Which of 8 films with (110) faces has an electron affinity of 2.15 eV, to within 0.09 eV? To answer this, candidates are calculated one after another with rev-vdW-DF2, using VASP 6.6.1. The structures used here were relaxed beforehand with PBEsol. The table below records the band gap of the candidates, taken from earlier calculations.

| candidate | crystal structure | film | band gap (eV) |
|---|---|---|---|
| GaP(110) | – | 10 Å, P at the surface | 0.92 |
| Pb2TeS(110) | P4/mmm | 12.6 Å | 0.52 |
| ZnSnP2(110) | I-42d | 4.0 Å | 1.11 |
| ZnSe(110) | zinc blende | 10.0 Å | 1.73 |
| Si(110) | diamond | 5.8 Å, H-capped | 1.52 |
| YAl2N3(110) | Cmc2_1 | 15.0 Å | 1.90 |
| GaAs(110) | zinc blende | 16.1 Å | 0.74 |
| KH(110) | rock salt | 15.9 Å | 2.24 |

Earlier results for films with (110) faces show that those with a larger band gap mostly have a smaller electron affinity, and this guides the choice of candidates.

The first candidate is GaAs(110), whose electron affinity comes out as 4.29 eV. Because the result is too high, a candidate with a larger band gap followed, namely YAl2N3(110) with 1.90 eV. The calculated value is 2.11 eV. The result matches the target of 2.15 eV, so this is the crystal that was looked for.